### Finding the biaxial strain in the (001) plane that gives Cu2ZnSnSe4 (I-4) a chosen strain normal to the plane

The question is at which biaxial strain in the (001) plane the strain normal to the plane of Cu2ZnSnSe4 (I-4) reaches -2.479 %, within 0.300 %. Calculations with PET-MAD-S 1.6 in UPET 0.3.1 answer it. Each run must use one of the settings -2, -1, +1 and +2 %.

Starting at +1 % gives a value of -1.292 %. The result up to now is too high. The relevant fact is that a crystal that is stretched in a plane usually gets thinner across it. This points toward +2 %. At +2 % the value is -2.605 %. The tolerance is met. The search is complete after two runs. Interpolation between the runs puts exactly -2.479 % at about +1.90 %.